The question is at which biaxial strain in the (111) plane the minimum direct gap of SiSn (zinc blende) reaches 1.10 eV, to within 0.02 eV. We answer it by calculation with r2SCAN in GPAW 26.7.0. It is worth stating the constraint explicitly: the only settings available for runs are -0.75, 0, +0.75 and +1.5 %.

At 0 %, the starting point, the result is 1.04 eV. The value is below the target. With a single point the direction is not yet known, so a second run follows at -0.75 %. It gives 1.10 eV. That meets the tolerance, and we can stop after two runs.